The question addressed here is at which biaxial strain in the (001) plane the density of states near the Fermi level of HfWO4 (Pmn2_1) reaches 0.32 states/eV per atom, within 0.01 states/eV per atom. It is answered by r2SCAN calculations in VASP. Prior to these calculations, all structures were relaxed with PBE. The available runs are restricted to -1.2, 0, +1.2 and +2.4 %, and no intermediate settings can be computed.

Starting at +1.2 %, the calculation returns 0.38 states/eV per atom. The first result lies above the target, but the direction in which to proceed cannot be inferred from one run. At +2.4 %, the value is 0.42 states/eV per atom. The last step went in the wrong direction, so the next run is made at 0 %, on the other side. It gives 0.35 states/eV per atom. Linear estimation from the last two results places the target near -1.0 %. The closest setting available is -1.2 %, where the value is 0.32 states/eV per atom. With this result inside the tolerance, the search ends.